At which share of Al replaced by Ga does the band gap of ScAlO3 (R32) come to 4.0 eV, within 0.1 eV? We answer this with PBEsol calculations in VASP. The workflow supports runs at 0, 25, 50, 75 and 100 % and at no other settings.

The first run, at 50 %, gives 4.2 eV. This is above the target, and one point is not enough to show which way to move. A second run at 100 % gives 3.8 eV.

The linear estimate from the last two runs is about 75 %. The nearest setting we can use is 75 %, and it gives 4.0 eV. This is close enough to the target of 4.0 eV, and the search ends after three runs.